For Nb2AlC (P6_3/mmc), the question is which biaxial strain in the (11-20) plane yields a mean nearest-neighbour distance of 2.347 Å, within 0.002 Å. The answer is sought through PBEsol calculations performed with VASP. Results can be obtained at -2, -1, 0, +1 and +2 %. Intermediate or additional settings are not available.

At 0 %, the initial calculation yields 2.340 Å. At this stage the result is too low. It is known that stretching a crystal usually moves its atoms apart. The search therefore moves to +2 %, where the value is 2.355 Å. A straight line through the last two runs reaches the target at about +0.9 %. The nearest available setting, +1 %, gives 2.347 Å. This meets the target within the tolerance. The search concludes after three runs.